Searching among crystals of four elements for a wanted effective hole mass

Calculations with r2SCAN+rVV10 in VASP 6.6.1 are used to identify which of 14 crystals of four elements reaches an effective hole mass of 0.618 mₑ, within 0.100 mₑ, by taking the candidates one at a time. It should be kept in mind that the geometries come from a prior relaxation with r2SCAN. Earlier calculations give the minimum direct gap of each candidate, and these values are listed in the table below.

| candidate | structure | minimum direct gap (eV) |
|---|---|---|
| K2CaSiO4 | I-42m | 4.29 |
| K2VAgS4 | Fddd | 1.63 |
| GaInCdTe4 | P222 | 0.97 |
| MgPb2SeS2 | I4/mmm | 1.54 |
| Mg3Zn3Cd2O8 | Cm | 1.00 |
| YAl2In2N5 | I-4m2 | 1.35 |
| TaSn2BiO6 | R-3 | 2.45 |
| ZrHfTiO6 | P3m1 | 2.37 |
| NaZr2BiO6 | R3 | 3.68 |
| ZnCd2HgTe4 | P3m1 | 0.63 |
| ZrSiPb2O6 | Amm2 | 2.72 |
| Al2In6AsP7 | P3m1 | 1.42 |
| MgSiAsP | I2_12_12_1 | 1.51 |
| Zn3Cd2SeS4 | R3m | 1.69 |

Among crystals of four elements, a larger minimum direct gap has mostly gone together with a larger effective hole mass in earlier results, and the search uses this to decide which candidate to try. Our first calculation is for MgPb2SeS2, and it returns an effective hole mass of 0.419 mₑ. Since the value lies below the target, we turn to a crystal with a larger minimum direct gap, namely Zn3Cd2SeS4 with 1.69 eV, and obtain 0.363 mₑ. With Zn3Cd2SeS4, the value moved away from the target rather than toward it. This shows that the minimum direct gap is not the only factor, and the search goes on. Because the last value is too low, the next candidate should have a larger minimum direct gap. ZrHfTiO6, at 2.37 eV, is chosen and yields 0.709 mₑ. Because this result meets the target of 0.618 mₑ within the tolerance, this crystal is the one the search was after.